To find the biaxial strain in the (0001) plane that gives AlGaO3 (R3c) a mean nearest-neighbour distance of 1.9182 Å within 0.0020 Å, I ran a series of PBE calculations with VASP. I could run the calculations only at the following settings: -1.6, -0.8, 0, +0.8 and +1.6 %.

My first calculation was made at 0 % and gave 1.9008 Å.

The last result was too low, and because stretching a crystal usually moves its atoms apart, the following run used +0.8 %. It returned 1.9099 Å.

According to a linear estimate, the target lies at about +1.53 %. The run at +1.6 %, as close to this as the settings allow, gave 1.9192 Å.

With this value inside the tolerance, I ended the search, having made three runs.